Finding the biaxial strain in the (0001) plane that gives ZrHfTi2Nb2N6 (P3m1) the volume per atom we want

To find the biaxial strain in the (0001) plane at which the volume per atom of ZrHfTi2Nb2N6 (P3m1) comes to 10.62 Å³ (within 0.02 Å³), I did a series of MACE-MPA-0 calculations with MACE 0.3.16. Keep in mind that the calculations can only be done at -2.4, -1.2, 0, +1.2 and +2.4 %.

Starting at 0 %, the calculation gave 10.84 Å³. With the current value too high, and given that stretching a crystal usually gives it more volume, the sensible next step was −2.4 %. It produced 10.61 Å³. This lands close enough to the target of 10.62 Å³, and the search ended after two runs.